There are 12 crystals that contain gallium to choose from. We want one whose minimum direct gap is 3.651 eV, to within 0.100 eV. The minimum direct gap is calculated for each candidate in turn, with the unnamed code at the PBEsol level. The formation energy of every candidate is already known from earlier calculations. Here they are.

\begin{tabular}{lr}
\hline
candidate & formation energy (eV/atom) \\
\hline
GaBAs2 (R3m) & 0.04 \\
Ga7As6P (R3m) & -0.32 \\
GaBP2 (Ima2) & -0.18 \\
Ga5AsP4 (Imm2) & -0.39 \\
AgGaS2 (P3m1) & -0.42 \\
TaGaO4 (P2/c) & -2.50 \\
AlGa2InP4 (Amm2) & -0.38 \\
Y3Ga2InN6 (P3m1) & -0.86 \\
AlGa2SbP2 (Imm2) & -0.28 \\
Ga3CuP2Te2 (P-4m2) & -0.28 \\
Li2ScGaO4 (C2/m) & -2.51 \\
Al2GaInSe6 (Cm) & -0.59 \\
\hline
\end{tabular}

The choice is guided by earlier results for crystals that contain gallium. They show that a higher formation energy mostly comes with a smaller minimum direct gap.

We start with AgGaS2. The result is 1.069 eV.

Since the value is too low, we look for a lower formation energy. TaGaO4 has -2.50 eV/atom. It gives 3.676 eV.

This crystal matches the target within the tolerance. The search is done.